# The pressure at which Ga2SbN (P3m1) reaches a target density

For Ga2SbN (P3m1), we search for the pressure that gives a density of 7.33 g/cm³ within 0.06 g/cm³. The calculations use PBEsol in Quantum ESPRESSO. The available settings are 0, 5, 10 and 15 GPa, and no others.

We start at 0 GPa and obtain 6.17 g/cm³.

The value so far is too low. Since pressure raises the density, the next run moves to 5 GPa, which gives 6.68 g/cm³.

A straight line through the last two runs reaches the target at about 11.4 GPa. The nearest available setting is 10 GPa, and it gives 7.02 g/cm³.

The last two runs, joined by a straight line, point to about 14.6 GPa. At 15 GPa, the nearest available setting, the result is 7.30 g/cm³.

This is close enough to the target of 7.33 g/cm³, which ends the search after four runs.